The question was what pressure brings the density of Hf2TaVSi4 (Pmmm) to 9.8 g/cm³, give or take 0.1 g/cm³. I searched for the answer with PBEsol in VASP 6.6.1. Any run I do has to be at one of 0, 3, 6 and 12 GPa, as no other settings are possible.

I started at 0 GPa and got 9.4 g/cm³.

The value so far was too low. Since pressure raises the density, I knew which side to go to, and the next run at 3 GPa gave 9.6 g/cm³.

The last two runs, joined by a straight line, point to about 6.0 GPa. I went with 6 GPa, the closest I could do, which gave 9.8 g/cm³.

This meets the target of 9.8 g/cm³ within the tolerance, and I ended the search after three runs.